Calculations with HSE06 in VASP are used to find the biaxial strain in the (11-20) plane at which the minimum direct gap of ZnGeO3 (R-3) comes to 4.58 eV, within 0.01 eV. The atomic positions and cell shapes were taken from r2SCAN relaxations done beforehand. The available runs cover -2.25, -1.5, -0.75 and 0 % and nothing in between.

The first run, at 0 %, gives 4.55 eV. With the first run at an extreme setting already falling short, the search can move in one direction only. It continues with -1.5 % and obtains 4.65 eV. A straight line through the last two runs reaches the target at about -0.45 %. The nearest available setting is -0.75 %, which gives 4.60 eV. No setting reaches the target of 4.58 eV. It lies between the results for the neighbouring settings -0.75 % and 0 %, but neither is within the tolerance. The closer of the two is -0.75 %, with 4.60 eV, and a straight line between the two results meets the target at about -0.45 %.

For reference, the runs appear below in the sequence in which they were made.

| strain (%) | minimum direct gap (eV) |
|---|---|
| 0 | 4.55 |
| -1.5 | 4.65 |
| -0.75 | 4.60 |